Pressure as a control on the mean nearest-neighbour distance of BeCdNCl (P3m1)

At which pressure would the mean nearest-neighbour distance of BeCdNCl (P3m1) come to 1.835 Å, within 0.004 Å? We answered this with LDA runs in Quantum ESPRESSO. Runs were possible only at 0, 5, 10 and 20 GPa.

Starting at 0 GPa, we obtained 1.860 Å. 10 GPa came next and gave 1.809 Å. It was chosen because the value had been too high and pressure usually brings the atoms closer together. Following a straight line through the previous two runs to about 4.9 GPa, we ran at the nearest setting, 5 GPa, and obtained 1.832 Å. This was within the tolerance, and the search ended after three runs.